Search among 9 crystals of space group Cmcm for a band gap of 2.91 eV, within 0.10 eV. Each candidate is calculated separately with HSE06@PBE, using GPAW 26.7.0. The geometries come from an earlier relaxation with PBE. For each candidate, the mean atomic mass is already available:

| candidate | mean atomic mass (u) |
|---|---|
| AlH3 | 7.50 |
| Li4SiO4 | 13.32 |
| KAu2Br3 | 112.12 |
| CsAu2Br3 | 127.76 |
| La2PbO4 | 78.43 |
| RbAu2Br3 | 119.85 |
| TaSbO5 | 54.67 |
| SrHgTeO | 107.95 |
| Na2AuSb | 91.18 |

In earlier results for crystals of space group Cmcm, the mean atomic mass and the band gap mostly move in opposite directions: a higher mean atomic mass, a smaller band gap. This trend guides the search among the candidates. We start with CsAu2Br3. The result is 2.31 eV. Too low, so a lower mean atomic mass is chosen: KAu2Br3, at 112.12 u. Result: 3.49 eV. From the last two results, a straight line places the target near a mean atomic mass of 119.81 u. Nearest among those left: RbAu2Br3 (119.85 u). Result: 2.31 eV. The search ends without a match. From the results so far and the rule that guided the search, the wanted crystal should have a mean atomic mass between 112.12 u and 119.85 u, but none of the untried candidates falls in that interval. The closest result was that of KAu2Br3, at 3.49 eV.